The aim was a minimum direct gap of 3.696 eV for WMoO6 (single layer), within 0.040 eV, by adjusting the biaxial strain in its plane. All runs were HSE06 calculations in VASP 6.6.1. The structures had already been relaxed with r2SCAN before any of these calculations. We can run at -2, -1, 0, +1 and +2 %, but not at anything in between or beyond those.

To begin with I did a run at 0 % and got 3.529 eV. This falls short of the target. With only one point it is unclear in which direction to move, so the next run was at +2 %, which gave 3.880 eV.

Fitting a straight line to the last two runs points to about +1.0 %. The run at +1 %, as close to that as the settings allow, gave 3.709 eV. That falls within the tolerance, so no further runs were needed.

Below is a summary of each run mentioned above, kept in the order I ran them.

| strain (%) | minimum direct gap (eV) |
|---|---|
| 0 | 3.529 |
| 2 | 3.880 |
| 1 | 3.709 |